Locating the biaxial strain in the (110) plane at which ZnCdTe2 (P-4m2) reaches a target volume per atom

ZnCdTe2 (P-4m2): the biaxial strain in the (110) plane is sought at which the volume per atom equals 30.4 Å³ within 0.1 Å³. Runs use PBEsol in VASP. Runs are available only at -2.4, -1.2, 0, +1.2 and +2.4 %.

At 0 % the result is 31.0 Å³.

The last result was too high. Given that stretching a crystal usually gives it more volume, -2.4 % is chosen next. It yields 30.4 Å³. This meets the target of 30.4 Å³ within tolerance, so no further runs are needed.